Minimum direct gap among crystals that contain tin

Goal: a minimum direct gap of 0.89 eV, within 0.20 eV. Candidates: 13 crystals that contain tin. Method: HSE06 in VASP 6.6.1, one candidate per run. Relaxation of the structures was done earlier, with r2SCAN. The table below gives the known mean atomic mass of each candidate.

```
candidate,structure,mean atomic mass (u)
ZrHfSnO6,P3m1,53.82
TiSnPb2O6,Fm-3m,67.70
TiSnO4,Cmmm,38.43
Sc2GeSnO7,Cm,35.75
Ti2SnPbO6,Amm2,51.76
CdCu2SnSe4,I-42m,84.26
Sn3Pb5Se8,P2/m,126.49
Nb2SnPb3O9,Pm,71.34
Sn2Te5,C2/m,125.06
ZnSnAs2,P-4m2,83.48
Sc2Sn2Se5,Cm,80.24
Cu2HgSnSeS3,Cm,77.69
SnTe,zinc blende,123.16
```

The rule for crystals that contain tin is simple. A higher mean atomic mass mostly comes with a smaller minimum direct gap. So mean atomic mass guides the search. We begin with Nb2SnPb3O9 and get 3.11 eV. This is too high, so we need a higher mean atomic mass. SnTe has 123.16 u. Its result is 1.13 eV. Too high. Next is Sn3Pb5Se8, whose mean atomic mass is higher (126.49 u). The result is 0.27 eV. The value is too low. A lower mean atomic mass should help, so we try Sn2Te5 (125.06 u). It gives 0.94 eV. This crystal fits. The search stops here.